The search looks for the biaxial strain in the (001) plane that brings the density of ZrHfO4 (I4_1/a) to 8.030 g/cm³ within 0.030 g/cm³, using PBEsol calculations in VASP 6.6.1. Each run must use one of the following settings: 0, +1.5, +3 and +4.5 %.

A first run at 0 % yields 8.438 g/cm³. It is known that stretching a crystal usually lowers its density. As the value so far is too high, +1.5 % is chosen next and yields 8.238 g/cm³. The last two runs give a linear estimate of about +3.1 %, so the next run is at +3 %, the nearest available setting. It gives 8.038 g/cm³. With this result inside the tolerance, the search for 8.030 g/cm³ is complete.